Here the question is which of 14 films with (110) faces reaches an ionisation energy of 4.1 eV, within 0.2 eV. We answer it by calculating one candidate after another with SCAN in VASP. All calculations start from structures that PBE had already relaxed.

For each candidate, earlier calculations already provide the band gap. The following table summarises these values.

| candidate | crystal structure | film | band gap (eV) |
|---|---|---|---|
| SiO2(110) | C222_1 | 4.4 Å | 6.1 |
| NaBr(110) | rock salt | 10.6 Å | 4.3 |
| RbKIBr(110) | P4/mmm | 14.1 Å | 4.6 |
| PbS(110) | rock salt | 8.5 Å | 1.6 |
| GaAs(110) | zinc blende | 12.2 Å | 1.0 |
| Si2N2O(110) | Cmc2_1 | 18.9 Å | 4.2 |
| TiSnO4(110) | I4_1md | 9.5 Å | 2.8 |
| PbSe(110) | rock salt | 19.8 Å | 0.5 |
| Sn4PbTe5(110) | I4/mmm | 6.4 Å | 0.6 |
| RbNaICl(110) | P4mm | 12.9 Å | 4.5 |
| YN(110) | rock salt | 3.5 Å | 1.0 |
| BP(110) | zinc blende | 9.6 Å | 0.8 |
| MgGeP2(110) | I-42d | 4.1 Å | 1.5 |
| Ga5Bi2Sb3(110) | – | 11 Å, Bi at the surface | 0.3 |

For films with (110) faces, earlier results link a larger band gap to a higher ionisation energy in most cases, and the search relies on this link.

1. The search starts with TiSnO4(110), whose ionisation energy comes out at 8.2 eV.
2. Since the value is too high, the search moves to Ga5Bi2Sb3(110), whose band gap is smaller at 0.3 eV. Its result is 4.3 eV.

This matches the target of 4.1 eV, and the search stops after two runs.